### Screening films with (10-10) faces that contain carbon for a target work function

Target: a work function of 4.22 eV, within 0.03 eV, among 8 films with (10-10) faces that contain carbon. Candidates are computed in turn with r2SCAN in VASP 6.6.1. From earlier calculations, the candidates have the following mean nearest-neighbour distances:

```
candidate,crystal structure,film,mean nearest-neighbour distance (Å)
LiC6(10-10),P6/mmm,3.7 Å,1.4639
HfTi2CN2(10-10),P-3m1,10.7 Å,2.0656
Zr2TaC3(10-10),P-3m1,5.6 Å,2.1104
Ta2C(10-10),CdI2 type,13.4 Å,2.1616
Nb6C5N(10-10),P-31m,13.8 Å,2.1729
TiMoC2(10-10),R-3m,4.4 Å,1.9837
Hf2TiC3(10-10),P-3m1,8.3 Å,2.1253
Sc2CO(10-10),R-3m,4.6 Å,2.0721
```

For films with (10-10) faces that contain carbon, earlier results suggest that the work function is mostly smaller where the mean nearest-neighbour distance is larger, so the choice follows the mean nearest-neighbour distance.

First candidate: Sc2CO(10-10), with a work function of 3.77 eV. To go up, the next choice is TiMoC2(10-10), whose mean nearest-neighbour distance of 1.9837 Å is smaller. It gives 4.39 eV. From the last two results, a straight line points to a mean nearest-neighbour distance near 2.0079 Å. HfTi2CN2(10-10) is nearest among those left, with 2.0656 Å, and gives 4.09 eV. Outcome: none. By the search rule and the results so far, the mean nearest-neighbour distance should lie between 1.9837 Å and 2.0656 Å. No remaining candidate has a mean nearest-neighbour distance in that interval. The nearest value came from HfTi2CN2(10-10) (4.09 eV).